At what pressure does the effective hole mass of ScTaO4 (P-4m2) reach 1.112 mₑ, within 0.004 mₑ? We answer this with PBE calculations in CP2K 2026.2. The geometry of each crystal was relaxed earlier, using LDA. Only a fixed set of settings can be run: 0, 2.5, 5, 7.5 and 10 GPa.

The first try is at 0 GPa, and it gives 1.179 mₑ. Since the first setting was at the end of the list and gave a value that is too high, the remaining settings all lie on one side. We take 2.5 GPa. The result is 1.153 mₑ.

Using a straight line through the last two runs, we expect the target near 6.4 GPa. The closest setting is 7.5 GPa, and it gives 1.112 mₑ. Good, that is within the tolerance. No more runs are needed.